**Which of the crystals that contain phosphorus has the wanted effective electron mass**

Which of 11 crystals that contain phosphorus has an effective electron mass of 0.49 mₑ, within 0.05 mₑ? I calculated the effective electron mass for one candidate at a time, using PBE in Quantum ESPRESSO. The crystal structures had been relaxed with PBEsol before these calculations. Previous calculations provide the band gap for all candidates, as follows:

```
candidate     structure  band gap (eV)
Al6P5N             P31m          1.515
Al2InP3            P3m1          1.294
Al4As3P           P-43m          1.343
YScP2O8           I-4m2          4.366
Na3PSe2S2          P2_1          1.502
YPO4           I4_1/amd          6.069
GaP         zinc blende          1.586
Al4AsP3           P-43m          1.290
Si2As3PO14           P1          2.830
Al5In2P7            R3m          1.162
Mg6AsP3            R-3m          0.560
```

The choice of candidates rests on earlier results for crystals that contain phosphorus: those with a larger band gap mostly have a larger effective electron mass. I started with Al4AsP3. Its effective electron mass comes out as 0.30 mₑ. The result is below the target, so I took GaP, with a larger band gap of 1.586 eV. It gives 0.31 mₑ. Too low. I moved to a larger band gap with Si2As3PO14 (2.830 eV), which gives 0.51 mₑ. The result for Si2As3PO14, 0.51 mₑ, meets the target of 0.49 mₑ. That took three runs.